# Tuning the volume per atom of AlF3 (ReO3 type) by biaxial strain in the (001) plane

Calculations with r2SCAN in GPAW are used to find the biaxial strain in the (001) plane that brings the volume per atom of AlF3 (ReO3 type) to 11.592 Å³, within 0.040 Å³. Calculations can be done at -2, -1, 0, +1 and +2 % and at no other setting.

The search begins at 0 %, with a result of 11.810 Å³. It is known that stretching a crystal usually gives it more volume. With the current value too high, the search continues at -1 %, which yields 11.609 Å³. The result lies close enough to 11.592 Å³, so the search stops after two runs.